Selecting crystals that contain nitrogen by Young's modulus

Which of 8 crystals that contain nitrogen has a Young's modulus of 241 GPa, within 9 GPa? Candidates are calculated one after another with PBE+rVV10L in VASP. Known values of the volume per atom from earlier calculations are collected for all candidates here.

| candidate | volume per atom (Å³) |
|---|---|
| GaN (zinc blende) | 11.656 |
| InN (rock salt) | 12.911 |
| Ti3InN4 (Pm-3m) | 10.463 |
| AlN (rock salt) | 8.386 |
| KMgScN2 (P-4m2) | 19.265 |
| AlBAsN (R3m) | 12.573 |
| ScN (rock salt) | 11.438 |
| TiN (rock salt) | 9.522 |

Within crystals that contain nitrogen, earlier results link a larger volume per atom to a lower Young's modulus in most cases, which guides the choice of candidates. The first candidate is Ti3InN4, with a Young's modulus of 339 GPa. Too high a value calls for a larger volume per atom. The candidate AlBAsN, with 12.573 Å³, is calculated next and gives 250 GPa. That value meets the target of 241 GPa, so this crystal is the one looked for.